The question is at which biaxial strain in the (0001) plane the minimum direct gap of ZnSnS2 (R3m) reaches 2.022 eV, within 0.030 eV. I answered it with GLLB-SC calculations in GPAW. All geometries come from an earlier relaxation with rev-vdW-DF2. We can run the calculations at -2.4, -1.2, 0, +1.2 and +2.4 % and at no other setting.

The first run, at -2.4 %, gives 2.346 eV. The first result, taken at the outermost setting, exceeded the target. The search can only move one way from there, so -1.2 % followed, giving 2.208 eV. Drawing a straight line through the last two results gives roughly +0.4 %. The next run is at 0 %, the nearest available setting, and gives 2.034 eV. The value is acceptably close to 2.022 eV, so no further runs are needed.